The aim is to identify one of 14 crystals that contain oxygen with a mean nearest-neighbour distance of 1.9088 Å, accurate to 0.0200 Å, and PBE calculations in Quantum ESPRESSO are carried out candidate by candidate.

Each candidate's mean atomic mass, known from the outset, is collected in the table that follows.

```
candidate   structure  mean atomic mass (u)
MgCd2Co3O6         Cm                    43
YAgO2        P6_3/mmc                    57
Sc2ZrPbO6      Pmn2_1                    48
LaNO4        I4_1/amd                    36
KCu7O4           C2/m                    46
LiBiO2           R-3m                    62
La5Y3H8O8       P-4m2                    46
SrZrO3           P4mm                    45
Zn4SiSnO8       F-43m                    38
NaLaSn2O6      P4/mmm                    50
NaCoO2           R-3m                    28
NbRu3O8           R-3                    44
Ba2I2O           Cmmm                   109
NaLiIn2O2      P4/mmm                    49
```

Earlier results for crystals that contain oxygen show that those with a higher mean atomic mass mostly have a larger mean nearest-neighbour distance, and this trend guided the choice of candidates.

MgCd2Co3O6 is taken as the first candidate and yields 2.0017 Å. Because the last value is too high, LaNO4 is chosen next for its lower mean atomic mass of 36 u, yielding 1.5705 Å. Too low a result leads next to Zn4SiSnO8, whose mean atomic mass of 38 u is higher, and the calculation gives 1.8995 Å. As this result meets the target within the tolerance, this crystal is the one being looked for, and the search was complete after three runs.